**Which biaxial strain in the (001) plane gives Al3SbP2 (I-4m2) the desired volume per atom**

Target: a volume per atom of 22.905 Å³ for Al3SbP2 (I-4m2), within 0.020 Å³. Setting: biaxial strain in the (001) plane. Method: PET-OMat-S+D3(BJ) in UPET 0.3.1. Calculations are available only at -0.8, 0, +0.8 and +1.6 %.

Run one uses +0.8 % and gives 23.049 Å³.

The value so far is too high. Since stretching a crystal usually gives it more volume, the next run uses -0.8 %. It gives 22.727 Å³.

The last two runs suggest, by a straight line, about +0.08 %. The closest setting we can use is 0 %. It yields 22.891 Å³.

This value is close enough to 22.905 Å³. The search is complete after three runs.